Sought is the volume per atom at which Ge (diamond) has a band gap of 0.26 eV, within 0.04 eV. Calculations with RPBE+D4 in VASP 6.6.1 are used. Calculations can be carried out only at 21.281, 21.734, 22.186, 22.639 and 23.092 Å³.

The first run, at 21.734 Å³, gives 0.40 eV. Since the result is too high and one run does not show the direction, 22.639 Å³ is tried next. The result is 0.15 eV.

A straight line through the last two runs reaches the target at about 22.24 Å³. The nearest available setting is 22.186 Å³, which gives 0.33 eV. The target of 0.26 eV is bracketed by the adjacent settings 22.186 Å³ and 22.639 Å³, neither of which is close enough. The best available result is therefore 0.33 eV, from 22.186 Å³. A straight line between the two results reaches 0.26 eV at approximately 22.36 Å³.

A complete list of the runs, in chronological order, is given below.

| volume per atom (Å³) | band gap (eV) |
|---|---|
| 21.734 | 0.40 |
| 22.639 | 0.15 |
| 22.186 | 0.33 |